**Locating a crystal with a set cohesive energy among crystals that contain magnesium**

The cohesive energy of 11 crystals that contain magnesium is calculated one candidate at a time, with AFQMC in the unnamed plane-wave code, until one reaches 2.502 eV/atom within 0.090 eV/atom. The crystal structures had been relaxed with r2SCAN before these calculations.

The following table gives the known mean atomic mass of each candidate.

<table>
<tr><th>candidate</th><th>structure</th><th>mean atomic mass (u)</th></tr>
<tr><td>SrMg2O3</td><td>Immm</td><td>30.70</td></tr>
<tr><td>MgC2</td><td>C2/m</td><td>16.11</td></tr>
<tr><td>CaMgC4</td><td>Cmmm</td><td>18.74</td></tr>
<tr><td>Ca2MgO3</td><td>P-3m1</td><td>25.41</td></tr>
<tr><td>MgCdTe2</td><td>P-3m1</td><td>97.98</td></tr>
<tr><td>MgCdSeS</td><td>Pmm2</td><td>61.94</td></tr>
<tr><td>MgP2O6</td><td>C2/m</td><td>20.25</td></tr>
<tr><td>MgZnO2</td><td>P-4m2</td><td>30.42</td></tr>
<tr><td>MgC2</td><td>P4_2/mnm</td><td>16.11</td></tr>
<tr><td>MgTe</td><td>NiAs type</td><td>75.95</td></tr>
<tr><td>MgSb2O6</td><td>C2/m</td><td>40.42</td></tr>
</table>

Among crystals that contain magnesium, those with a higher mean atomic mass have mostly had a lower cohesive energy in earlier results, and the search uses this.

The first candidate is MgTe, with a cohesive energy of 3.033 eV/atom. The value lies above the target, so MgCdTe2 is chosen for its higher mean atomic mass, 97.98 u. It yields 2.558 eV/atom. This meets the target within the tolerance, so the search ends here with this crystal.